Which of 11 crystals of four elements has a minimum direct gap of 3.76 eV, within 0.10 eV? We calculate the minimum direct gap with HSEsol in VASP, one candidate at a time. We use crystal structures that r2SCAN relaxed beforehand.

The known mean atomic mass of all candidates appears in the following table.

```
candidate,structure,mean atomic mass (u)
Ti2GeSnO8,P3,35
ZrHf2TiO8,Pmm2,52
HfAl2PbO6,P4/mmm,54
ZrHfTiO6,P3m1,46
ScAl3In4N8,Pm,44
NaLaSn2O6,P4/mmm,50
ScTaPb2O6,Pmm2,74
MgPb2SeS2,I4/mmm,97
Ge4PbTe2Se3,R3m,99
Mg2SiGeN4,Pc,26
SrTi2PbO6,Pmm2,49
```

The choice follows a trend from earlier results for crystals of four elements: those with a higher mean atomic mass mostly have a smaller minimum direct gap. The search starts with Ge4PbTe2Se3, whose minimum direct gap comes out as 0.93 eV. Too low, so we pick a crystal with a lower mean atomic mass, namely NaLaSn2O6 at 50 u. It yields 3.89 eV. Joining the last two results by a straight line, we expect the target at a mean atomic mass of about 52 u. ZrHf2TiO8, at 52 u, lies nearest and gives 4.42 eV. The value for ZrHf2TiO8 moves the wrong way. Clearly the mean atomic mass is not all that counts. Since the value is too high, we choose HfAl2PbO6, with a higher mean atomic mass of 54 u. The calculation gives 4.01 eV. A higher mean atomic mass should bring the value down, so we try ScTaPb2O6 (74 u) and find 3.73 eV. With this result, the search has found the crystal it needs.